Among 12 crystals of space group P-43m that contain germanium, one is sought whose longitudinal speed of sound equals 6.756 km/s to within 0.100 km/s. Candidates are calculated in turn with PBEsol, using the unnamed plane-wave code. The table below gives, for each candidate, the mean nearest-neighbour distance obtained in earlier calculations.

| candidate | mean nearest-neighbour distance (Å) |
|---|---|
| Ti4Pt4SiGe3 | 2.54 |
| Si5Ge3 | 2.37 |
| SiGe7 | 2.43 |
| Ge3Sn5 | 2.68 |
| Hf4PdPt3Ge4 | 2.63 |
| ZrTi3Ni4Ge4 | 2.43 |
| Sc4Au4Ge3Sn | 2.69 |
| Si7Ge | 2.36 |
| Zr3TiNi4Ge4 | 2.48 |
| Si3Ge4Sn | 2.44 |
| Sc4Au4GeSn3 | 2.74 |
| Ti4Pt4Si3Ge | 2.53 |

The selection is guided by a trend found earlier for crystals of space group P-43m that contain germanium: those with a larger mean nearest-neighbour distance tend to have a lower longitudinal speed of sound.

1. Starting with Sc4Au4GeSn3, one obtains a longitudinal speed of sound of 4.321 km/s.
2. Since the value is too low, Zr3TiNi4Ge4 is calculated next, its mean nearest-neighbour distance (2.48 Å) being smaller. The result is 6.063 km/s.
3. Drawing a straight line through the last two points, one expects the target at a mean nearest-neighbour distance of roughly 2.38 Å. Si5Ge3, with 2.37 Å, lies nearest to this and yields 6.748 km/s.

Its value lies within the tolerance, and this crystal is accordingly the one that was sought. The search required three runs.